I wanted one of 9 crystals that contain lanthanum with an elastic constant C11 of 347.4 GPa, within 10.0 GPa. The candidates were calculated one by one with r2SCAN in VASP 6.6.1.

Here is the formation energy for each candidate, taken from earlier calculations:

```
candidate         structure  formation energy (eV/atom)
LaCd              CsCl type                     −0.3798
KLaZr2O6             P4/mmm                     −3.5374
KLaHf2O6             P4/mmm                     −3.6487
LaTe              rock salt                     −1.8445
LaTlS2                 R-3m                     −1.7608
LaAlO3     cubic perovskite                     −3.6848
LaNbGe2O8             I-4m2                     −2.4667
La2PN                P4/mmm                     −1.4139
KLaTi2O6             P4/mmm                     −3.3997
```

The earlier results for crystals that contain lanthanum point to a trend: a higher formation energy mostly goes along with a lower elastic constant C11. That's what guides the choice here.

First up: LaNbGe2O8, with an elastic constant C11 of 310.4 GPa. The value falls short, so the search moves to a lower formation energy. KLaTi2O6, with −3.3997 eV/atom, comes out at 337.0 GPa. That's below the target. Next is KLaZr2O6, whose formation energy is lower at −3.5374 eV/atom, and it gives 314.4 GPa. KLaZr2O6 went in the opposite direction to what the formation energy suggested, so the formation energy is only a rough guide. Since the result is below the target, I picked a crystal with a lower formation energy, LaAlO3 with −3.6848 eV/atom, and got 352.6 GPa. It's within the tolerance, so this is the one. Total: four runs.